This search looks for the biaxial strain in the (110) plane at which the mean nearest-neighbour distance of NaPb3 (P4/mmm) equals 3.37 Å, to within 0.01 Å. All runs are done with r2SCAN in VASP. A run can be set up at -2.25, -1.5, -0.75 and 0 %, but not at any other setting.

At 0 %, the first value is 3.42 Å. So far the result is too high. It is known that stretching a crystal usually moves its atoms apart. This points to −0.75 % as the next setting, which gives 3.39 Å. A straight line through the last two points crosses the target at about −1.25 %. Of the available settings, −1.5 % is nearest. It gives 3.37 Å. With 3.37 Å at −1.5 %, the target of 3.37 Å is met. In total, three runs were made.